The aim was to find which of 11 crystals that contain aluminium had an effective electron mass of 0.298 mₑ, within 0.006 mₑ. The effective electron mass was calculated with SG4 in VASP 6.6.1, one candidate at a time. Earlier calculations had already given the band gap of every candidate. These values were as follows.

```
candidate     structure  band gap (eV)
Al2AsN               Cm           1.24
AlAs           wurtzite           1.56
Mg2Al3GaO8         R-3m           4.41
Al6AsN5            P31m           2.69
AlAgTe2           P-4m2           0.61
LiAl2AgTe4          I-4           1.82
AlIn3O4            Amm2           1.25
AlAgSeS      I2_12_12_1           1.49
Al4GaSb2As3       I-4m2           0.58
AlN            wurtzite           4.06
AlAuSeS      I2_12_12_1           0.68
```

Among crystals that contain aluminium, a larger band gap had mostly gone with a larger effective electron mass in earlier results, and the candidates were chosen accordingly.

1. First, AlAgTe2 was calculated, giving 0.098 mₑ.
2. The result fell short of the target, and Mg2Al3GaO8, whose band gap was 4.41 eV, was chosen for its larger band gap. It gave 0.348 mₑ.
3. A linear estimate from the last two results placed the target near a band gap of 3.65 eV. The closest remaining candidate was AlN, at 4.06 eV, which gave 0.295 mₑ.

The result matched the target of 0.298 mₑ within the tolerance, so this crystal was the one sought.